**Finding a target longitudinal speed of sound for InSb (zinc blende) by varying the share of Sb replaced by As**

At which share of Sb replaced by As does the longitudinal speed of sound of InSb (zinc blende) reach 3.30 km/s, within 0.03 km/s? We answer this with calculations using PET-OMat-S in UPET. Runs are available at 0, 25, 50, 75 and 100 % and at no other settings.

To begin, we try 50 %. The result is 3.66 km/s. We are above the target, so we need a second point to see the trend. At 75 % we get 3.77 km/s. Wrong way. The next run goes to the other side, at 25 %, and yields 3.40 km/s. A linear estimate from the last two runs points to about 11 %. The nearest setting available is 0 %, and there the result is 3.32 km/s. We are now close enough to the target of 3.30 km/s, and the search is complete after four runs.